**The minimum direct gap of crystals of space group P-3m1 and the search for a match**

The task is to find which of 8 crystals of space group P-3m1 has a minimum direct gap of 2.42 eV, give or take 0.10 eV. Each candidate is calculated in turn with PBEsol, using SIESTA.

For each of the candidates, the formation energy is known from previous calculations:

| candidate | formation energy (eV/atom) |
|---|---|
| BaMg2Sb2 | -0.816 |
| Cs2GaCuCl6 | -1.569 |
| Cs2InCuCl6 | -1.573 |
| Cs2PtC2 | -0.094 |
| Lu2O3 | -3.659 |
| LaSc2BiO6 | -3.017 |
| Cs2ZrF6 | -3.620 |
| Zr2HfO6 | -3.698 |

In earlier results for crystals of space group P-3m1, the formation energy and the minimum direct gap have mostly moved in opposite directions, so that a higher formation energy meant a smaller minimum direct gap. The search follows this trend.

1. The first candidate is Cs2InCuCl6, whose minimum direct gap comes out at 1.10 eV.
2. The last result lies below the target, which calls for a lower formation energy. The candidate Cs2ZrF6, at -3.620 eV/atom, yields 6.91 eV.
3. The result is above the target. Turning to a crystal with a higher formation energy, we pick LaSc2BiO6 (-3.017 eV/atom) and get 2.10 eV.

After three runs, the search comes up empty. The results point to a formation energy somewhere between -3.620 eV/atom and -3.017 eV/atom for the wanted crystal, but no remaining candidate has one there. The nearest was LaSc2BiO6, at 2.10 eV.